Which of the crystals of space group P2 that contain silver meets a target volume per atom?

Which of 11 crystals of space group P2 that contain silver has a volume per atom of 16.242 Å³, within 0.500 Å³? To answer this, the volume per atom is calculated candidate by candidate at the PBEsol level using VASP 6.6.1. Known values of the mean atomic mass for all candidates are summarised as follows.

<table>
<tr><th>candidate</th><th>mean atomic mass (u)</th></tr>
<tr><td>AgAu2PdSn16</td><td>125</td></tr>
<tr><td>AlInAg2W4O16</td><td>56</td></tr>
<tr><td>In7Cu2Ag2Au</td><td>112</td></tr>
<tr><td>ZnAgAuGeTe4</td><td>119</td></tr>
<tr><td>Ti2Al5Ag</td><td>42</td></tr>
<tr><td>InAgW2O8</td><td>60</td></tr>
<tr><td>AgAuSn6Bi2</td><td>144</td></tr>
<tr><td>Ca2AgAu3Si2S8</td><td>68</td></tr>
<tr><td>Ag6BiSbO8</td><td>69</td></tr>
<tr><td>La4Cu2AgAuSe8</td><td>101</td></tr>
<tr><td>NiCu2Ag</td><td>73</td></tr>
</table>

The choice of candidates is guided by the observation, from earlier results for crystals of space group P2 that contain silver, that a higher mean atomic mass tends to coincide with a larger volume per atom.

Ca2AgAu3Si2S8 is calculated first and gives 21.843 Å³. Since the result lies above the target, the next candidate should have a lower mean atomic mass. The choice is Ti2Al5Ag (42 u), giving 16.122 Å³. The target is reproduced within the tolerance, and this crystal is accordingly selected.